This entry looks for the biaxial strain in the (100) plane at which TaNbAs2 (Imm2) has a mean nearest-neighbour distance of 2.610 Å, within 0.001 Å. The runs use MACE-MPA-0+D3(BJ) in MACE. Calculations can be run at 0, +0.8, +1.6 and +2.4 % and at no other settings.

At 0 %, the first result is 2.595 Å. The value so far is too low. It is known that stretching a crystal usually moves its atoms apart. The next setting is therefore +1.6 %. It gives 2.610 Å. This lies close enough to the target of 2.610 Å. The search stops after two runs.